The search for a specified effective hole mass among crystals that contain tin

Among 11 crystals that contain tin, we seek one with an effective hole mass of 0.72 mₑ (within 0.04 mₑ). Candidates are calculated singly, with optB88-vdW in CP2K, until one meets this. All structures had first been relaxed with r2SCAN, and the calculations were then done on them.

Each candidate's band gap, known from earlier work of this kind, is given in the table that follows.

<table>
<tr><th>candidate</th><th>structure</th><th>band gap (eV)</th></tr>
<tr><td>Si4GeSnN8</td><td>Pm</td><td>3.0</td></tr>
<tr><td>HfSn3O8</td><td>Cmmm</td><td>2.0</td></tr>
<tr><td>SnSiO4</td><td>P-42_1m</td><td>2.3</td></tr>
<tr><td>GeSnO4</td><td>P-42_1m</td><td>1.2</td></tr>
<tr><td>Cs2Sn2Br3Cl3</td><td>Pmm2</td><td>1.0</td></tr>
<tr><td>ZrTiSnPbO6</td><td>Imm2</td><td>1.6</td></tr>
<tr><td>LaSn2BiO6</td><td>R-3</td><td>1.1</td></tr>
<tr><td>HfSnS4</td><td>Imma</td><td>0.4</td></tr>
<tr><td>Si7SnC8</td><td>Cm</td><td>1.8</td></tr>
<tr><td>HfSnO4</td><td>P-42_1m</td><td>2.8</td></tr>
<tr><td>CdSnO2</td><td>P2_1/m</td><td>0.6</td></tr>
</table>

Among crystals that contain tin, a larger band gap has mostly gone together with a larger effective hole mass in earlier results, and this is used to choose among the candidates. For the first candidate, HfSn3O8, the effective hole mass comes out at 1.67 mₑ. That is too high, so the next candidate is a crystal with a smaller band gap: HfSnS4, whose band gap is 0.4 eV. It gives 0.72 mₑ. Since this agrees with 0.72 mₑ, the crystal sought has been found, after two runs.